## Which of the films with (001) faces has the wanted ionisation energy

We search 10 films with (001) faces for one with an ionisation energy of 7.0 eV, within 0.1 eV. Each candidate is calculated separately with LDA in CP2K 2026.2. The table lists the band gap of each candidate from earlier calculations.

```
candidate,crystal structure,film,band gap (eV)
MgO(001),rock salt,4.2 Å,3.7
ScInN2(001),I4_1/amd,9.1 Å,0.2
ZnBi(001),Pbca,4.1 Å,0.6
CdBiS2Cl(001),Pnma,18.8 Å,0.8
TiO2(001),rutile,5.8 Å,2.7
SnO2(001),Fd-3m,9.0 Å,1.1
BiPO4(001),Cmcm,10.8 Å,3.6
CdCl2(001),Pnnm,7.8 Å,2.6
NaAsClF5(001),–,"8 Å, Cl at the surface",3.5
CdAs(001),Pbca,8.0 Å,0.7
```

In films with (001) faces, a higher ionisation energy mostly goes with a larger band gap, according to earlier results. This guides the search. First candidate: ZnBi(001), with 4.3 eV. This is too low, so we pick a crystal with a larger band gap: NaAsClF5(001), at 3.5 eV. It gives 8.1 eV. The linear estimate is a band gap of about 2.7 eV. The closest remaining candidate is TiO2(001), at 2.7 eV, which gives 7.0 eV. The result meets the target of 7.0 eV, so this is our crystal.